This section asks which share of Cd replaced by Zn gives CdHgTeS (R3m) a mean nearest-neighbour distance of 2.501 Å, within 0.006 Å, and answers it with Stillinger-Weber calculations in LAMMPS. Calculations can be done at 0, 33.3, 66.7 and 100 % and at no other setting.

The search begins at 33.3 %, with a result of 2.537 Å. The result exceeds the target, and a single run gives no direction. A second run at 0 % yields 2.601 Å. A linear estimate from the last two runs puts the target at about 52 %. The nearest available setting, 66.7 %, gives 2.504 Å. With this value the target of 2.501 Å is met, and no further run is needed.